## Screening crystals of two elements for a chosen maximum zone-centre phonon frequency without LO shift

The aim was to find, among 12 crystals of two elements, one whose maximum zone-centre phonon frequency without LO shift is 355.3 cm⁻¹ to within 30.0 cm⁻¹. I used PBE+D3 in CP2K 2026.2 and calculated one candidate at a time.

The table below lists the bulk modulus of each candidate, taken from earlier calculations.

| candidate | structure | bulk modulus (GPa) |
|---|---|---|
| AgCl | rock salt | 49.0 |
| Ag2S | Pn-3m | 52.2 |
| Ge9Sn | Imm2 | 53.9 |
| CdTe | wurtzite | 39.5 |
| Sb2Se3 | R-3m | 32.6 |
| SiPb3 | P3m1 | 27.9 |
| RbC8 | P6/mmm | 93.1 |
| SrCd | CsCl type | 23.3 |
| CdTe | zinc blende | 39.9 |
| HgTe | wurtzite | 39.0 |
| Ba2O3 | I4_1md | 57.1 |
| Li3Ga | Fm-3m | 26.2 |

Among crystals of two elements, earlier results show that those with a higher bulk modulus mostly have a higher maximum zone-centre phonon frequency without LO shift. I used this to guide the choice.

I started with CdTe (wurtzite), which gives 146.0 cm⁻¹.

The result lies below the target, so the next candidate was AgCl, with a higher bulk modulus of 49.0 GPa. Its result is 98.0 cm⁻¹.

The result for AgCl moved away from the target, against the rule of thumb, so the bulk modulus is not all that counts. I continue the search. Since the result is too low, the next candidate has a higher bulk modulus. I chose Ba2O3 (57.1 GPa), which gives 845.2 cm⁻¹.

A straight line through the last two results puts the target at a bulk modulus of about 51.8 GPa. Of the remaining candidates, Ag2S comes nearest, at 52.2 GPa. It gives 373.0 cm⁻¹.

I stopped at Ag2S, which gives 373.0 cm⁻¹ and so meets the target.